We now ask at which biaxial strain in its plane the electron affinity of BiSbTe3 (single layer) reaches 5.06 eV, to within 0.02 eV, and we answer this with calculations using LDA in GPAW. In answering this, we are restricted to the settings at which a run can be made, namely 0, +0.8, +1.6 and +3.2 %.

Starting at 0 %, we obtain 4.56 eV.
The first run was made at one end of the range of settings, and its value came out too low. Only settings on one side of it are left to try, so we turn next to +1.6 %, which gives 4.82 eV.
A straight line through the last two runs reaches the target at about +3.08 %. The nearest available setting is +3.2 %, which gives 5.05 eV.
The result therefore lies close enough to the target of 5.06 eV, and we stop after three runs.